Calculations with PBE in VASP 6.6.1 serve to find the thickness of a film with (100) faces that brings the mean nearest-neighbour distance of MgZnO2 (Pmn2_1) to 1.927 Å, to within 0.001 Å. Calculations are available only at 5, 6.6, 8.3 and 9.9 Å, so the answer must be chosen from these settings.

In the first run, at 8.3 Å, the value obtained is 1.943 Å. With the value above the target and no slope available from one run, a second run is made at 5 Å, giving 1.922 Å. The next run is placed at 6.6 Å, between 5 Å and 8.3 Å, whose results lie on either side of the target. It gives 1.927 Å. The result is within the tolerance, which ends the search after three runs.